Search over pressure for a prescribed lattice parameter c in BaCaTiNbO6 (P4mm)

The aim is to find the pressure at which the lattice parameter c of BaCaTiNbO6 (P4mm) equals 7.83 Å to within 0.01 Å. Calculations were performed with PET-MAD-S 1.6 in UPET. The computed settings are restricted to 0, 5, 10 and 15 GPa.

The initial calculation at 5 GPa yields 7.89 Å. It is known that pressure usually shortens the lattice parameters. As the value so far is too high, the next run used 10 GPa and yielded 7.83 Å. The deviation from the target of 7.83 Å is within the tolerance, and the search ends after two runs.